The share of B replaced by Ga that brings the transverse speed of sound of BN (zinc blende) to 5.1 km/s ± 0.3 km/s is sought, using PBEsol in VASP. Runs are possible only at 0, 25, 50, 75 and 100 %.

Run 1 is at 100 %: 4.2 km/s.

The opening run at the end of the available range fell short of the target. With one side excluded, 75 % is tried next. It gives 4.9 km/s.

That meets the target within the tolerance. The search stops here after two runs.